To find which of 12 crystals of space group P6_3mc reached a volume per atom of 22.008 Å³, within 0.600 Å³, candidates were calculated singly with SevenNet-0+D3(BJ) in SevenNet 0.13.0. The table gives the mean atomic mass of each candidate, known in advance.

```
candidate  mean atomic mass (u)
GaS                       50.89
Zn2Co3O8                  33.50
ZnSe                      72.18
Ga2SeS                    62.62
GaInTe2                  109.94
MgS                       28.18
CdS                       72.23
SnSiO4                    35.13
HfGeO4                    52.52
SiGeO4                    27.45
GaSe                      74.35
SiC                       20.05
```

This rule held for crystals of space group P6_3mc in earlier results: those with a higher mean atomic mass mostly had a larger volume per atom. It shaped the order of the search.

1. GaSe was calculated first. Its volume per atom came to 24.796 Å³.
2. Too high, and the search moved to a lower mean atomic mass, choosing Ga2SeS (62.62 u), which gave 23.190 Å³.
3. A linear estimate from the last two results pointed to a mean atomic mass of roughly 53.99 u. The closest candidate left was HfGeO4 (52.52 u), which gave 25.486 Å³.
4. Contrary to the rule of thumb, HfGeO4 took the value further from the target. The mean atomic mass alone did not decide the outcome, and the search continued. Since the value was above the target, SnSiO4 was tried next, with a lower mean atomic mass of 35.13 u. The result was 22.698 Å³.
5. Fitting a straight line to the two latest results gave a mean atomic mass of about 30.83 u. The nearest remaining candidate, MgS with 28.18 u, yielded 22.223 Å³.

With that result, the search had found its crystal after five runs.